# Matching a set work function within films with (10-10) faces that contain tellurium

To find which of 12 films with (10-10) faces that contain tellurium reaches a work function of 4.13 eV within 0.04 eV, the work function is calculated for one candidate after another with PBEsol in GPAW 26.7.0.

From earlier calculations, the mean nearest-neighbour distance values are as follows.

\begin{tabular}{lrrr}
\hline
candidate & crystal structure & film & mean nearest-neighbour distance (Å) \\
\hline
Ni3Te2Se(10-10) & – & 10 Å, Se at the surface & 2.534 \\
Fe3TeSe2(10-10) & – & 10 Å, Te at the surface & 2.473 \\
Ni3Te2S(10-10) & – & 10 Å, S at the surface & 2.508 \\
GeTe(10-10) & NiAs type & 18.4 Å & 2.881 \\
MnNiTe2(10-10) & P-3m1 & 3.5 Å & 2.622 \\
Ni3Te4I2(10-10) & – & 10 Å, I at the surface & 2.540 \\
Ni3Te4Cl2(10-10) & – & 10 Å, Cl at the surface & 2.452 \\
CrTe(10-10) & NiAs type & 7.0 Å & 2.741 \\
Ge2TeSe(10-10) & – & 7 Å, Se at the surface & 2.737 \\
In2BiTe3(10-10) & P-3m1 & 11.5 Å & 2.992 \\
ScInBiTe3(10-10) & – & 8 Å, Sc at the surface & 2.878 \\
Mn3CrTe4(10-10) & P-3m1 & 3.6 Å & 2.750 \\
\hline
\end{tabular}

For films with (10-10) faces that contain tellurium, previous results link a larger mean nearest-neighbour distance to a smaller work function in most cases, which informs the next choice.

Run 1 is Ni3Te4I2(10-10). Its work function is 4.81 eV.

The result exceeds the target. Next is a crystal with a larger mean nearest-neighbour distance, ScInBiTe3(10-10) (2.878 Å), which gives 4.88 eV.

Contrary to the rule of thumb, ScInBiTe3(10-10) is further from the target than the previous candidate. The mean nearest-neighbour distance is not the only factor. To bring the value down, In2BiTe3(10-10) is taken next, with a larger mean nearest-neighbour distance of 2.992 Å. It gives 4.13 eV.

This crystal meets the criterion, so no further candidates are checked.